The question addressed here is at which pressure the density of ZrHfTi2Si4 (Pmmm) reaches 6.391 g/cm³, within 0.040 g/cm³. It is answered by r2SCAN calculations in VASP. Only the settings 0, 5, 10 and 20 GPa are accessible to the calculations.

The initial run is made at 0 GPa and yields 6.137 g/cm³. The current value is too low. It is known that pressure raises the density. The search therefore moves to 10 GPa, which yields 6.618 g/cm³. A straight line through the last two runs reaches the target at about 5.3 GPa. The nearest available setting, 5 GPa, gives 6.405 g/cm³. The result is within the tolerance, so the search is complete after three runs.